Using PBE in the unnamed code, we look for the thickness of a film with (10-10) faces at which Zr3VRu3Si2 (P-62m) reaches a density of states near the Fermi level of 0.891 states/eV per atom, allowing 0.020 states/eV per atom either way. The available settings are 5.7, 11.5, 17.2 and 22.9 Å, and no others can be run.

At 17.2 Å, the first calculation gives 0.791 states/eV per atom. That falls short of the target. To see which way to go we need a second run, at 5.7 Å, and it gives 1.099 states/eV per atom. The target lies between the results at 5.7 Å and 17.2 Å, so we try 11.5 Å, which lies between them. It gives 0.883 states/eV per atom. This falls inside the tolerance, so the search is finished.